## Choosing the biaxial strain in the (001) plane for a target minimum direct gap in Ta3VO10 (Pm)

This section looks for the biaxial strain in the (001) plane that brings the minimum direct gap of Ta3VO10 (Pm) to 1.57 eV within 0.01 eV. Each run is an AM05 calculation in VASP. The geometries come from an earlier relaxation with LDA. You can pick from 0, +1.2, +2.4 and +3.6 %, and no other settings are possible for the runs.

Our starting point is 0 %, with a result of 1.62 eV. The first run used the setting at one end of the range, and its result was already too high. That leaves only the settings on one side, so the next run uses +2.4 %, which gives 1.50 eV. From the last two runs, a linear estimate puts the target at roughly +1.0 %. We run at +1.2 %, as close as we can get, and obtain 1.57 eV. That is close enough to 1.57 eV, and the search ends after three runs.